We determine, with HSE06@PBE calculations in GPAW 26.7.0, the biaxial strain in the (001) plane that brings the band gap of Zr3GeO8 (I-42m) to 5.97 eV within 0.01 eV. The structures used here had been relaxed with PBE in a previous step. Calculations are available only at -1.6, -0.8, 0, +0.8 and +1.6 %.

At 0 %, the first run yields 6.05 eV. This lies above the target, and the direction is not yet known. The second run, at +1.6 %, gives 5.88 eV. The last two runs, joined by a straight line, point to about +0.75 %. At +0.8 %, the nearest available setting, the result is 5.97 eV. The result lies within the tolerance, so the search stops here.